The question is at which biaxial strain in the (111) plane the density of AlCo (P2_13) reaches 5.81 g/cm³, within 0.02 g/cm³. Calculations with PET-MAD-S 1.6 in UPET are used to answer it. Only the settings 0, +1.5, +3 and +4.5 % were available for the calculations.

A first calculation was made at 0 %. It gave 6.06 g/cm³.

It is known that stretching a crystal usually lowers its density. As the present value is too high, the search moved to +1.5 %, which gave 5.94 g/cm³.

A linear estimate from the last two results places the target near +3.1 %. The run at +3 %, the closest setting available, gave 5.82 g/cm³.

The result agrees with the target of 5.81 g/cm³ within the tolerance, so no further runs are needed. The search took three runs.